**Locating a wanted elastic constant C11 among crystals that contain lanthanum**

Among 10 crystals that contain lanthanum, one with an elastic constant C11 of 100 GPa within 10 GPa is the goal. We compute the elastic constant C11 candidate by candidate with SevenNet-0 in SevenNet. Previous calculations fix the mean nearest-neighbour distance of every candidate. The table below gathers these results.

```json
[
  {"candidate": "LaFeGe (P-62m)", "mean nearest-neighbour distance (Å)": 2.729},
  {"candidate": "La2NiSiO6 (P4/mmm)", "mean nearest-neighbour distance (Å)": 1.998},
  {"candidate": "LaTiAl2O6 (P4/mmm)", "mean nearest-neighbour distance (Å)": 1.987},
  {"candidate": "KLaZr2O6 (P4/mmm)", "mean nearest-neighbour distance (Å)": 2.251},
  {"candidate": "LaNbGe3 (P6_3/mmc)", "mean nearest-neighbour distance (Å)": 2.699},
  {"candidate": "LaAgTe2 (R-3m)", "mean nearest-neighbour distance (Å)": 3.130},
  {"candidate": "La2TiPbO6 (R-3)", "mean nearest-neighbour distance (Å)": 2.131},
  {"candidate": "CaLa2Cu2O6 (I4/mmm)", "mean nearest-neighbour distance (Å)": 2.119},
  {"candidate": "LaScAl2O6 (P-3m1)", "mean nearest-neighbour distance (Å)": 1.947},
  {"candidate": "La2NbVO8 (I-4)", "mean nearest-neighbour distance (Å)": 1.933}
]
```

The choice follows a trend from earlier results for crystals that contain lanthanum: those with a larger mean nearest-neighbour distance mostly have a lower elastic constant C11. For the first candidate, LaAgTe2, the calculation gives 45 GPa. Too low, so we pick a crystal with a smaller mean nearest-neighbour distance. The choice is LaFeGe, at 2.729 Å, which gives 58 GPa. The result falls short of the target. We turn to a crystal with a smaller mean nearest-neighbour distance, KLaZr2O6 with 2.251 Å, and obtain 283 GPa. A linear estimate calls for a mean nearest-neighbour distance of about 2.640 Å. The nearest candidate still untried is LaNbGe3, at 2.699 Å, and its result is 169 GPa. After four runs, the search ends without a match. The results so far and the guiding rule place the wanted crystal at a mean nearest-neighbour distance between 2.699 Å and 2.729 Å, yet none of the untried candidates falls in that range. The closest result belongs to LaFeGe, at 58 GPa.